# Ionisation energy of MoTe2 (P6_3/mmc) as a function of number of layers

Target: an ionisation energy of 4.67 eV (within 0.01 eV) for MoTe2 (P6_3/mmc). The number of layers is varied and each setting is calculated with PBE in CP2K 2026.2. All crystal structures are those relaxed with rev-vdW-DF2 before the present runs. The entries for this crystal cover 1, 2, 3 and 4 layers and no other settings.

The search begins at 2 layers with a result of 4.71 eV. The value is above the target. With one point the direction is unknown, so the next run is at 1 layer, giving 4.75 eV. The change moved away from the target. A run on the other side, at 4 layers, gives 4.64 eV. Runs at 2 layers and 4 layers bracket the target. A run at 3 layers gives 4.67 eV. The result meets the target of 4.67 eV within the tolerance. The search is complete.